**Tuning the effective hole mass of AlGa3O6 (R3) through the biaxial strain in the (0001) plane**

To find the biaxial strain in the (0001) plane at which AlGa3O6 (R3) attains an effective hole mass of 1.589 mₑ, within 0.003 mₑ, we performed a series of LDA calculations with GPAW. The crystal structures used in these calculations had been relaxed beforehand with r2SCAN. Since runs are possible only at 0, +1, +2 and +3 %, the answer is restricted to these values.

The search started from 0 %, which gives a value of 1.439 mₑ. The opening run used an extreme setting and fell short of the target. This left settings on only one side to test, so +1 % was tried next and yielded 1.514 mₑ. The straight line defined by the last two results crosses the target at approximately +2.0 %, so the next run was made at +2 %, the nearest available setting. It yields 1.581 mₑ. The last step moved the value in the right direction but not far enough, so we continued to +3 %, which gives 1.588 mₑ. At +3 %, the value of 1.588 mₑ meets the target of 1.589 mₑ, after four runs in total.